The question for this part of the work was which of 15 crystals that contain oxygen reaches a density of 3.995 g/cm³, within 0.100 g/cm³. We answered it with MACE-MPA-0+D3(BJ) calculations in MACE, one candidate after another.

The following table lists the candidates together with their mean atomic mass, known in advance.

\begin{tabular}{lrr}
\hline
candidate & structure & mean atomic mass (u) \\
\hline
CaBeO4 & P2\_1/c & 18.8 \\
SiGeO4 & C222\_1 & 27.5 \\
NaCNO & R3m & 16.3 \\
MgZnO2 & P4/mmm & 30.4 \\
Mg2Ge3O8 & C2/m & 30.3 \\
Al2SiO5 & Pnma & 20.3 \\
ScNbO4 & Cmmm & 33.6 \\
BaHfTiSnO6 & F-43m & 57.8 \\
KGaGeO4 & P6\_3 & 35.1 \\
GaInO3 & R32 & 46.5 \\
Cs6Br4O & R-3c & 103.0 \\
CaTiO3 & cubic perovskite & 27.2 \\
MgZn2O3 & Imm2 & 33.8 \\
MgZnSiSnO6 & R3 & 33.2 \\
MgZn2O3 & Cmc2\_1 & 33.8 \\
\hline
\end{tabular}

For crystals that contain oxygen, previous results indicate that the density tends to be higher where the mean atomic mass is higher, and the choice of the next candidate followed this trend. We began with Al2SiO5 and obtained a density of 3.193 g/cm³. Since the value lay below the target, the next candidate was MgZnSiSnO6, which has a higher mean atomic mass of 33.2 u, and its calculation returned 5.370 g/cm³. From a linear estimate based on the last two results we expected the target near a mean atomic mass of 25.1 u, so we took CaTiO3, the closest remaining candidate at 27.2 u, and obtained 3.915 g/cm³. That matches the target of 3.995 g/cm³, and the search was complete.